The strain along [010] under uniaxial stress at which AlGa4As5 (Imm2) reaches a chosen band gap

Problem: find the strain along [010] under uniaxial stress for which the band gap of AlGa4As5 (Imm2) is 1.14 eV, within 0.01 eV. Method: calculations with r2SCAN, carried out in VASP. Calculations can only be carried out at the following settings: 0, +0.75, +1.5 and +2.25 %.

At 0 %, the first calculation gives 1.23 eV. Next comes +1.5 %, which gives 1.14 eV. It is chosen because the first run, made at the extreme setting, gave a value that was too high, so only settings on the opposite side are left to try. This meets the target of 1.14 eV within the tolerance, and the search ends.